In this part I wanted to find out at which biaxial strain in the (001) plane the Fermi velocity of Ti2ZnPd (P4/mmm) reaches 2.759 ×10⁵ m/s, within 0.020 ×10⁵ m/s. To answer this I ran calculations with PBEsol in VASP 6.6.1. Runs were possible only at -1, 0, +1 and +2 %, so I had to choose from these values.

The first calculation was at 0 %, and the result was 2.653 ×10⁵ m/s. With the value too low and only one point so far, I needed a second run to see the trend. At +1 % I got 2.708 ×10⁵ m/s.

I drew a straight line through my last two results, which crosses the target near +1.9 %. The nearest setting available was +2 %, giving 2.792 ×10⁵ m/s. Neither +1 % nor +2 % gives a result within the tolerance of the target, although the target of 2.759 ×10⁵ m/s lies between their results and the two settings are neighbours. The best I could get was 2.792 ×10⁵ m/s with +2 %. A straight line between the two results reaches the target at roughly +1.6 %.